**Screening crystals of four elements by minimum direct gap**

Among 9 crystals of four elements, which has a minimum direct gap of 2.8 eV? We accept a deviation of 0.1 eV. The minimum direct gap comes from PBEsol0 calculations in VASP, one candidate at a time. PBE+D3(BJ) was used for the relaxation that preceded these calculations. The mean atomic mass of every candidate is known in advance. It is listed below.

| candidate | structure | mean atomic mass (u) |
|---|---|---|
| TiZnCl2O2 | Pmm2 | 36 |
| Ga4TeSe2S | P3m1 | 75 |
| TiCdCl2O2 | Pmm2 | 44 |
| CuSbCl2F2 | Pmn2_1 | 49 |
| GaCuBr2Cl2 | Cm | 61 |
| CuSbBr2F2 | Pmn2_1 | 64 |
| In4TeSe2S | P3m1 | 97 |
| CaTiCl2O2 | Pmm2 | 32 |
| TiHgCl2O2 | Pmm2 | 59 |

For crystals of four elements, earlier results show that a higher mean atomic mass mostly goes with a smaller minimum direct gap. This guides the choice.

1. Starting with TiZnCl2O2, we obtain 4.2 eV.
2. We need to come down, so we choose CuSbBr2F2, whose mean atomic mass is higher, at 64 u. This gives 2.8 eV.

That matches the target of 2.8 eV. The search ends here.